Suppose we need a density of states near the Fermi level of 0.741 states/eV per atom, within 0.020 states/eV per atom, and have 13 crystals of space group Fmm2 that contain silicon to choose from. Using r2SCAN in the unnamed plane-wave code, we calculate the density of states near the Fermi level of one candidate after another.

The table below lists the mean nearest-neighbour distance of every candidate, taken from earlier calculations.

```
candidate   mean nearest-neighbour distance (Å)
Ta3MoSi2                                  2.579
Ta3NbSi2                                  2.599
V3MoSi2                                   2.468
ZrTa2MoSi2                                2.611
HfTa3Si2                                  2.622
Ti3MoSi2                                  2.552
Zr3MoSi2                                  2.692
V3WSi2                                    2.463
TiTa3Si2                                  2.586
Ta3WSi2                                   2.576
Zr3WSi2                                   2.685
ZrTa3Si2                                  2.632
W2MoSi4Ge2                                2.599
```

For crystals of space group Fmm2 that contain silicon, earlier results suggest that the density of states near the Fermi level is mostly lower when the mean nearest-neighbour distance is larger. We let this guide the search. We start with HfTa3Si2. Its density of states near the Fermi level comes out as 0.533 states/eV per atom. The result is below the target, so we move to a smaller mean nearest-neighbour distance. The crystal Ti3MoSi2, at 2.552 Å, gives 0.729 states/eV per atom. This is the crystal we were looking for.